Among 11 crystals that contain gold, we look for a maximum zone-centre phonon frequency without LO shift of 132 cm⁻¹ within 20 cm⁻¹, calculating one candidate after another with MACE-MPA-0 in MACE 0.3.16. For each candidate, the mean nearest-neighbour distance is known from earlier calculations and is shown below.

\begin{tabular}{lrr}
\hline
candidate & structure & mean nearest-neighbour distance (Å) \\
\hline
Be4CdAu3 & R3 & 2.4643 \\
LaNi4Au & P-6m2 & 2.5762 \\
RbAu3O2 & P-3m1 & 2.3639 \\
InAu9SnSb & P4mm & 2.9985 \\
ScAlAu & half-Heusler & 2.7447 \\
InCu2Au2Bi & I4mm & 2.7441 \\
InAgAuPd3 & P3m1 & 2.7911 \\
Cu5AuI6 & P3m1 & 2.6406 \\
LiLa3Au2O6 & C2/m & 2.0846 \\
InAu2Sn & F-43m & 3.0593 \\
ZnAu2O4 & I4\_1/a & 2.0472 \\
\hline
\end{tabular}

Earlier results for crystals that contain gold show that those with a larger mean nearest-neighbour distance mostly have a lower maximum zone-centre phonon frequency without LO shift. This guides the choice of candidates.

1. The calculation for Be4CdAu3, the first candidate, yields a maximum zone-centre phonon frequency without LO shift of 392 cm⁻¹.
2. Since the value is above the target, we turn to InAu9SnSb, with a larger mean nearest-neighbour distance of 2.9985 Å. It returns 114 cm⁻¹.

That meets the target of 132 cm⁻¹ within the tolerance. The search ends here, after two runs.